### Antimony-doped crystals: screening by change in volume per atom

Among 11 antimony-doped crystals, one is sought whose change in volume per atom equals 8.85 % to within 0.20 %. Candidates are calculated in turn with PBE, using VASP. The table below gives, for each candidate, the distance to the site's neighbours obtained in earlier calculations.

```
candidate    crystal structure                      defect  mean distance to neighbours (Å)
Sn2SeS3                   Ima2  Sb-doped, cell of 24 atoms                             2.69
Zn6TeS5                   P3m1  Sb-doped, cell of 36 atoms                             2.80
Si2N2O                  Cmc2_1  Sb-doped, cell of 30 atoms                             2.06
Cd2SnO4                   Imma  Sb-doped, cell of 28 atoms                             2.20
FeCu2SnS4                 Fmm2  Sb-doped, cell of 32 atoms                             2.59
MgGeSeS                   Pmm2  Sb-doped, cell of 32 atoms                             2.81
SiGeO4                 P-42_1m  Sb-doped, cell of 24 atoms                             2.04
Ga5InN6                     Cm  Sb-doped, cell of 36 atoms                             2.49
CdHg3Te2Se2               Cmm2  Sb-doped, cell of 32 atoms                             2.77
Ge2SiN4                  I-42d  Sb-doped, cell of 28 atoms                             2.10
SiGeSn2O8                 Cmmm  Sb-doped, cell of 24 atoms                             2.08
```

The selection is guided by a trend found earlier for antimony-doped crystals: those with a larger distance to the site's neighbours tend to have a smaller change in volume per atom.

The first calculation concerns Sb-doped CdHg3Te2Se2, and the result is -0.29 %.

Being too low, this result points to a crystal with a smaller distance to the site's neighbours. The choice falls on Sb-doped SiGeO4 (2.04 Å), which yields 8.96 %.

This crystal therefore meets the requirement, and the search ends.